### Which of the crystals of four elements has the required shear modulus

Among 14 crystals of four elements, which has a shear modulus of 88 GPa, within 4 GPa? We calculate the shear modulus for one candidate after another with SevenNet-l3i5+D3(BJ) in SevenNet.

The volume per atom of each candidate is known from earlier calculations and is listed below.

| candidate | structure | volume per atom (Å³) |
|---|---|---|
| AlGa4InN6 | Cm | 11.93 |
| B5SbAs2P2 | Imm2 | 13.39 |
| Zn2GeSnO6 | R3 | 10.65 |
| Gd3YSc4O12 | Pm | 12.46 |
| CsNaI2O8 | R-3m | 18.57 |
| HfSiSn2O8 | Cmm2 | 11.23 |
| ScAl2GaN4 | P4mm | 9.38 |
| Ga4TeSe2S | P3m1 | 25.44 |
| GaIn3Se3S | P3m1 | 27.69 |
| Mg4Al6SO12 | I-43m | 13.75 |
| MgTi2NiO6 | R3 | 10.25 |
| AlGa2InSb4 | Cm | 29.91 |
| Al4Te2SeS | P3m1 | 27.76 |
| NaSn2BiO6 | P4/mmm | 13.27 |

For crystals of four elements, earlier results indicate that the shear modulus is mostly lower where the volume per atom is larger. The choice of candidates follows this trend.

The first candidate is ScAl2GaN4. Its shear modulus comes out as 139 GPa. This result is too high. A crystal with a larger volume per atom is tried next. That is CsNaI2O8, with a volume per atom of 18.57 Å³. It gives 7 GPa. The line through the two most recent results reaches the target near a volume per atom of 12.93 Å³. We take NaSn2BiO6 (13.27 Å³) and obtain 72 GPa. Drawing a straight line through the last two points gives a target volume per atom of about 11.97 Å³. The candidate closest to this is AlGa4InN6, with 11.93 Å³. It yields 86 GPa. The condition is satisfied, and the search is complete after four runs.